Here we look for a crystal with an ionisation energy of 4.51 eV, within 0.06 eV, among 9 films with (100) faces. One candidate at a time is calculated with PBE+D3(BJ) using VASP 6.6.1. For the geometry, the structures were taken as relaxed earlier with PBE. Before we start, let's look at the band gap of each candidate, as found in earlier calculations.

```
candidate         crystal structure                    film  band gap (eV)
CsGaS2(100)                    C2/c                  10.7 Å          2.511
SrZnPF(100)                       –  8 Å, Zn at the surface          1.303
SiGeO4(100)                    Cmmm                  12.3 Å          2.576
NaBiSeS(100)                 Pmn2_1                   8.4 Å          0.622
Al3Ga2As3P2(100)               Imm2                   4.0 Å          1.938
LaAlO3(100)                  I4/mcm                   8.1 Å          3.673
Al2InP3(100)                 Cmc2_1                  12.0 Å          1.789
AlCuH4(100)                    Cmmm                   5.9 Å          0.625
Ga4InAs5(100)                  Imm2                   8.3 Å          1.036
```

Here a trend helps: among films with (100) faces, a larger band gap mostly goes with a higher ionisation energy, according to earlier results. This guides which candidate to try next.

Starting with Al2InP3(100), the calculation yields 5.72 eV. That is too high, so next is a crystal with a smaller band gap: NaBiSeS(100), at 0.622 eV. It gives 4.51 eV. This is the crystal we were looking for, so the search is finished.